The task is to find the pressure at which the lattice parameter a of SrF2 (fluorite) reaches 5.5736 Å, within 0.0100 Å. We answer it with MS2 calculations in VASP. Here the available settings are 0, 3, 6 and 12 GPa, and results exist for no others.

The first run, at 0 GPa, gives 5.8059 Å. The result up to now is too high. It is known that pressure usually shortens the lattice parameters, so the setting should be changed in that sense, and we therefore try 6 GPa, obtaining 5.6706 Å. The linear estimate from the last two runs is about 10.3 GPa, so the next run is at the nearest available setting, 12 GPa. It gives 5.5694 Å. That is close enough to the target, and the search is complete after three runs.